Calculations with PBEsol in VASP are used to determine the biaxial strain in the (11-20) plane at which TiSiC2 (P3m1) reaches a volume per atom of 11.62 Å³, allowing a deviation of 0.02 Å³. Calculations are available only at -0.8, 0, +0.8 and +1.6 %, so the answer can be given only in terms of these settings.

The first run, at +1.6 %, gives 11.74 Å³. It is established that stretching a crystal usually gives it more volume. As the value found up to this point is too high, the search continued at +0.8 %, where the calculation gave 11.62 Å³. This falls within the tolerance around the target of 11.62 Å³, so the search closes after two runs.